**Searching crystals of space group P3m1 that contain boron for a crystal with a given lattice parameter a**

Among 12 crystals of space group P3m1 that contain boron, the search looks for one with a lattice parameter a of 3.763 Å, within 0.030 Å. Each candidate is calculated separately with r2SCAN in GPAW. The known mean atomic mass of the candidates is as follows.

```
candidate   mean atomic mass (u)
AlBP2                      24.93
ScBN2                      20.95
TaGe2B                     84.25
Al5BSb6                    73.02
InBP2                      46.89
InBPN                      42.65
B3AsN2                     22.56
Al2InBN4                   29.45
Al3Ga2BAs6                 56.73
Ga2BAs3                    62.50
AlBSbP                     47.63
GaBP2                      35.62
```

The choice of candidate follows a trend from earlier results for crystals of space group P3m1 that contain boron: where the mean atomic mass is higher, the lattice parameter a is mostly larger as well.

The first run, for Ga2BAs3, yields a lattice parameter a of 3.817 Å. Too high. The next candidate, Al3Ga2BAs6, has a lower mean atomic mass of 56.73 u and gives 3.910 Å. The result for Al3Ga2BAs6 moved away from the target, against the rule of thumb, so mean atomic mass is not all that counts. The search continues. To lower the result, the search moves to a lower mean atomic mass, choosing AlBSbP (47.63 u). Its result is 3.763 Å. With this value inside the tolerance, the crystal is the one sought, and the workflow finishes after three runs.